Al2CuPt (P2/m): strain normal to the plane against biaxial strain in the (001) plane

We look for the biaxial strain in the (001) plane at which Al2CuPt (P2/m) has a strain normal to the plane of 1.4 %. A deviation of up to 0.3 % is accepted. Each run is a MACE-MPA-0 calculation with MACE. Only the settings -3, -1.5, +1.5 and +3 % are available for runs.

At +3 %, the first calculation gives −2.5 %. So far the result is too low. From physics, a crystal that is stretched in a plane usually gets thinner across it. The next setting is chosen on the side this points to. −1.5 % gives 1.5 %. That is close enough to 1.4 %. We stop after two runs.